For InP (zinc blende), the question was at which biaxial strain in the (001) plane its mean nearest-neighbour distance would equal 2.5809 Å, to within 0.0005 Å. Runs with GFN1-xTB in tblite were made to answer it. The calculations were restricted to the settings -1.5, -1, -0.5 and 0 %, and no other values were accessible.

The first value obtained, at 0 %, was 2.5872 Å. At this stage the result was too high. It is known that stretching a crystal usually moves its atoms apart, so the search moved to -0.5 %. There the value was 2.5838 Å. A straight line through the last two runs reached the target at about -0.93 %. The nearest available setting was -1 %, which gave 2.5807 Å. Since this fell within the tolerance, the search stopped after three runs.

The runs were recorded as follows, listed in the order of execution.

| strain (%) | mean nearest-neighbour distance (Å) |
|---|---|
| 0 | 2.5872 |
| -0.5 | 2.5838 |
| -1 | 2.5807 |